# A crystal with the wanted formation energy among crystals that contain barium

Here is how I searched 11 crystals that contain barium for a formation energy of −0.466 eV/atom, within 0.090 eV/atom. The runs used PBE in the unnamed code, one candidate at a time.

From earlier calculations, the candidates have the following volumes per atom.

| candidate | volume per atom (Å³) |
|---|---|
| Ba2AuPtAs2 (P-6m2) | 27.32 |
| BaMnPbAs (Imm2) | 28.66 |
| BaSrHfPbO6 (Pmm2) | 15.28 |
| Ba4ZrHfTi2O12 (Amm2) | 14.20 |
| BaSnSO2 (P4/mmm) | 18.50 |
| Ba2ZrSnO6 (P4/mmm) | 14.83 |
| BaSi2 (CdI2 type) | 25.56 |
| Ba2VAsO6 (P4/mmm) | 13.29 |
| BaSrTiRuO6 (P4_2/mmc) | 12.60 |
| BaSr3H6Se12N2 (P-6) | 23.10 |
| Ba2MoGeO6 (P4/mmm) | 13.41 |

Among crystals that contain barium, a larger volume per atom mostly goes with a higher formation energy. That guides the choice here.

The first run was for BaSi2. It gave a formation energy of −0.369 eV/atom. The value was too high, so the next candidate needed a smaller volume per atom. BaSr3H6Se12N2 has 23.10 Å³. Its result was −0.455 eV/atom. That matches −0.466 eV/atom within the tolerance. This is the one. It took two runs.